Finding a target surface energy among films that contain tungsten

Among 13 films that contain tungsten, which one has a surface energy of 1.864 J/m² (within 0.090 J/m²)? We compute candidates singly with PBE in VASP 6.6.1. Earlier calculations supply the mean nearest-neighbour distance for all candidates. We list them in the table below.

| candidate | crystal structure | film | mean nearest-neighbour distance (Å) |
|---|---|---|---|
| HfWO4(010) | Cmmm | 10.5 Å | 1.998 |
| GaW4S8(001) | F-43m | 9.8 Å | 2.335 |
| IrW(001) | Pmma | 4.9 Å | 2.676 |
| WMoSb2(11-20) | P-6m2 | 7.1 Å | 2.542 |
| TaWSi4(100) | Cmmm | 9.2 Å | 2.592 |
| W2Mo(100) | Cmmm | 9.0 Å | 2.687 |
| TaNbW3(110) | I4mm | 6.8 Å | 2.721 |
| VWCN(11-20) | R3m | 7.6 Å | 1.951 |
| Rh3W(0001) | P6_3/mmc | 8.8 Å | 2.599 |
| WSiN2(11-20) | P3m1 | 7.2 Å | 1.838 |
| WMoSi4(010) | Cmmm | 11.8 Å | 2.563 |
| AlFe2W(110) | Heusler | 6.2 Å | 2.469 |
| TaWMo(010) | Fmm2 | 4.6 Å | 2.618 |

We let earlier results guide the choice: for films that contain tungsten, the surface energy is mostly higher where the mean nearest-neighbour distance is larger. VWCN(11-20) comes first. Its surface energy is 2.167 J/m². That is too high, so we take a crystal with a smaller mean nearest-neighbour distance: WSiN2(11-20), with 1.838 Å. It gives 1.877 J/m². With 1.877 J/m², WSiN2(11-20) answers the question after two runs.